The task is to find the pressure at which the mean nearest-neighbour distance of BaAl2SnO6 (P4/mmm) reaches 1.995 Å, within 0.002 Å. This is determined by calculations with rigid-ion Morse in LAMMPS 22 Jul 2025. Runs are limited to 0, 4, 8, 12 and 16 GPa.

Run 1 at 0 GPa gives 2.018 Å. The last value is too high. Because pressure usually brings the atoms closer together, the search moves to 4 GPa. The result there is 2.006 Å. A linear estimate from the last two points puts the target near 7.7 GPa. The run at 8 GPa, the closest available setting, gives 1.995 Å. The deviation from the target is within the tolerance, which ends the search.